# Finding the strain along [11-20] under uniaxial stress that gives Al3SbPN (P3m1) its target volume per atom

At which strain along [11-20] under uniaxial stress does the volume per atom of Al3SbPN (P3m1) hit 19.01 Å³, within 0.02 Å³? We find out by running PBEsol calculations in VASP 6.6.1. The settings available for runs are -1.5, 0, +1.5 and +3 %, and only those.

We start at -1.5 % and get 18.78 Å³. So far the result is too low. We know that stretching a crystal usually gives it more volume, so that points to 0 % as the next setting. It gives 18.91 Å³. A linear estimate from the last two points puts the target near +1.2 %, so we run the closest setting, +1.5 %, and get 19.02 Å³. That result is within the tolerance, which wraps up the search after three runs.